Search over share of Pt replaced by Ni for a target formation energy of Pt4Si3Ge (Pm)

The aim was to find the share of Pt replaced by Ni at which the formation energy of Pt4Si3Ge (Pm) reached -0.587 eV/atom, within 0.009 eV/atom. This was answered with PBE calculations in VASP 6.6.1. Runs were possible only at the following settings: 0, 25, 50, 75 and 100 %.

A first run at 25 % gave -0.566 eV/atom. The value was too high. With only one run, the direction was unknown, so a second run followed at 75 %, giving -0.490 eV/atom. From the last two runs, a linear estimate pointed to about 11 %. At 0 %, the nearest setting available, the result was -0.613 eV/atom. No setting met the tolerance. The target of -0.587 eV/atom lay between the results for the neighbouring settings 0 % and 25 %, but neither was close enough. The closer of the two was 25 %, with -0.566 eV/atom. A straight line between the two results reached the target at about 14 %.